I wanted one of 15 crystals that contain aluminium with a formation energy of -1.20 eV/atom, within 0.10 eV/atom. The candidates were calculated one by one with r2SCAN in VASP 6.6.1. Here is the mean nearest-neighbour distance for each candidate, taken from earlier calculations:

```
candidate,structure,mean nearest-neighbour distance (Å)
Al4SbAs3,Pmm2,2.4866
Al2FeRuO6,C2/m,1.8755
AlGa2As2N,Cm,2.1124
Ti2Al6Mo,C222,2.6512
Ca2NbAlO6,Fm-3m,2.0496
Al5SbAsP3,R3m,2.4111
AlCu2Ir,R3m,2.4700
AlInO3,R-3c,1.9410
ScAlGaN3,P3m1,2.1089
SrAl2PbO6,I-42m,2.0014
Al2Ga4SbAs3P2,Cm,2.4205
Al3SbAs2,P2/m,2.6667
MnAlCo2,Heusler,2.4515
AlGa4In3Sb8,Pm,2.6940
YAl5N6,P4/mmm,1.9675
```

The earlier results for crystals that contain aluminium point to a trend: a larger mean nearest-neighbour distance mostly goes along with a higher formation energy. That's what guides the choice here. I started with Al2Ga4SbAs3P2, which gives -0.45 eV/atom. That's too high, so next is a crystal with a smaller mean nearest-neighbour distance: AlGa2As2N, at 2.1124 Å. It gives -0.47 eV/atom. Since the result is above the target, I picked a crystal with a smaller mean nearest-neighbour distance, Al2FeRuO6 with 1.8755 Å, and got -1.27 eV/atom. This crystal fits -1.20 eV/atom, which means the search is over after three runs.